## Effect of thickness of a film with (11-20) faces on the surface energy of Si2C (P3m1)

The aim is the thickness of a film with (11-20) faces giving Si2C (P3m1) a surface energy of 1.250 J/m², within 0.010 J/m², found by PET-OMat-S calculations in UPET. Results are available solely for 4.8, 6.4, 8 and 9.6 Å.

Run one, at 4.8 Å, gives 1.447 J/m². With the first run at the end of the range already too high, the remaining candidates lie on one side. Of these, 6.4 Å comes next and gives 1.315 J/m².

A further step, to 9.6 Å, yields 1.198 J/m². The runs at 6.4 Å and 9.6 Å enclose the target, and 8 Å, lying between them, gives 1.253 J/m². The target of 1.250 J/m² is thus met within the tolerance.